**A search among crystals of space group P4/nmm that contain fluorine for a given mean nearest-neighbour distance**

The task is to find, among 10 crystals of space group P4/nmm that contain fluorine, one with a mean nearest-neighbour distance of 2.8886 Å ± 0.0200 Å. Candidates are calculated one by one with MACE-MPA-0 in MACE 0.3.16. Known beforehand is the mean atomic mass of every candidate:

<table>
<tr><th>candidate</th><th>mean atomic mass (u)</th></tr>
<tr><td>PbIF</td><td>117.70</td></tr>
<tr><td>BaClF</td><td>63.93</td></tr>
<tr><td>LaOF</td><td>57.97</td></tr>
<tr><td>SrClF</td><td>47.36</td></tr>
<tr><td>PbClF</td><td>87.22</td></tr>
<tr><td>BaCdPF</td><td>74.93</td></tr>
<tr><td>Sr2FeO3F</td><td>42.58</td></tr>
<tr><td>CaClF</td><td>31.51</td></tr>
<tr><td>BaBrF</td><td>78.74</td></tr>
<tr><td>PbBrF</td><td>102.03</td></tr>
</table>

Earlier results on crystals of space group P4/nmm that contain fluorine give a trend. Where the mean atomic mass is higher, the mean nearest-neighbour distance is mostly larger. The choice of candidate follows it.

1. The search starts with SrClF. The result is 2.7243 Å.
2. Since this falls short of the target, the search moves to a higher mean atomic mass. BaClF has 63.93 u and gives 2.8843 Å.

This is the crystal sought. The search took two runs.